Finding the right number of layers for a chosen minimum direct gap in Sn2SeS3 (Cm)

The task is to find the number of layers at which Sn2SeS3 (Cm) has a minimum direct gap of 1.27 eV, within 0.02 eV, using r2SCAN+D3(BJ)-ATM calculations in the unnamed code. The calculations can only be run at a fixed set of settings: 1, 2, 3 and 4 layers.

The first run, at 2 layers, gives 1.42 eV. This lies above the target. A second run at 1 layer is needed to find the direction, and it gives 1.54 eV. The last step went the wrong way, so the next run is on the other side, at 4 layers. It gives 1.13 eV. The runs at 2 layers and 4 layers enclose the target, so the search moves to 3 layers, between them, where the value is 1.28 eV. This lands close enough to the target of 1.27 eV, and the search stops there.